## Finding the shear strain between [100] and [010] that gives ScAlGa2N4 (Pm) a set band gap

The shear strain between [100] and [010] is sought at which the band gap of ScAlGa2N4 (Pm) comes to 2.817 eV (tolerance 0.010 eV). Method: LDA in SIESTA. All structures had been relaxed with r2SCAN first. The calculations can be run at 0, +2.25, +4.5 and +6.75 % and at no other setting.

At +4.5 %: 2.745 eV. Too low, so a probe at +6.75 % follows and gives 2.661 eV.

The last two runs, joined by a straight line, point to about +2.6 %. At +2.25 %, the closest available, the result is 2.814 eV. This is within the tolerance of the target, so the search ends.